## A target density of states near the Fermi level among crystals of space group Cm

Goal: a density of states near the Fermi level of 0.44 states/eV per atom, within 0.01 states/eV per atom, among 15 crystals of space group Cm. Method: PBE in FLEUR, applied to one candidate after another. Before these calculations, all structures had been relaxed with r2SCAN. We already know the mean atomic mass of every candidate. It is listed below:

```
candidate   mean atomic mass (u)
TaNb4N5                    62.26
SiC                        20.05
Ta5WN3                    125.62
Al3CuAg                    50.47
TaNbW2Si5                  86.88
Ta4Nb2N3                  105.74
TiTa5N3                   110.52
GaAlSb2                    85.06
MgGe2SnSb4                 96.91
Ga2InBi2As                124.52
Ta5NbN3                   115.52
Ta5VN3                    110.86
TaNb2N3                    68.13
NbW2Si5Ge                  74.85
SiSn                       73.40
```

For crystals of space group Cm, mean atomic mass and density of states near the Fermi level tend to rise together. A higher mean atomic mass mostly means a higher density of states near the Fermi level. This trend steers the search. We calculate SiSn first. Its density of states near the Fermi level is 0.06 states/eV per atom. The last result is too low. So the next candidate has a higher mean atomic mass: Ta5WN3, at 125.62 u. It gives 0.46 states/eV per atom. Drawing a straight line through the last two results gives about 123.01 u for the mean atomic mass. Of those left, Ga2InBi2As (124.52 u) is nearest: 0.09 states/eV per atom. The search ends here without a match. From the results so far and the rule that guided the search, the wanted crystal should have a mean atomic mass between 124.52 u and 125.62 u. None of the untried candidates has a mean atomic mass in that range. The closest result was that of Ta5WN3, at 0.46 states/eV per atom.